The question here is which of 8 crystals of space group Pnnm has a band gap of 0.758 eV, within 0.030 eV. The band gap was calculated with rSCAN in GPAW, for one candidate at a time. The crystal structures used here had been relaxed beforehand with PBEsol. The following table gives the known mean atomic mass of each candidate.

```
candidate  mean atomic mass (u)
FeTe2                       104
RuS2                         55
FeSe2                        71
PtGe2                       113
RuTe2                       119
CuIrGe2                     100
FeS2                         40
RuSe2                        86
```

For crystals of space group Pnnm, earlier results indicate that the band gap is mostly smaller where the mean atomic mass is higher. The choice of candidates follows this trend. Starting with PtGe2, we obtain a band gap of 0.000 eV. Too low a value calls for a lower mean atomic mass. The next candidate is RuS2, at 55 u, and it gives 0.850 eV. This is too high, so the next candidate should have a higher mean atomic mass. We chose FeSe2, with a mean atomic mass of 71 u, which gives 0.784 eV. This crystal is the one we were looking for, and the search ends here.